# Finding the biaxial strain in the (0001) plane that gives TiFe3O6 (R3) a target mean nearest-neighbour distance

Here we search for the biaxial strain in the (0001) plane that brings the mean nearest-neighbour distance of TiFe3O6 (R3) to 1.919 Å within 0.001 Å, using PBE in VASP. Only -1, 0, +1 and +2 % can be chosen as settings for a run.

We start at 0 % and obtain 1.927 Å. So far the result is too high. We know that stretching a crystal usually moves its atoms apart, and this tells us which side to move to. The next setting is −1 %, and it gives 1.919 Å. That is within the tolerance, and the search ends here.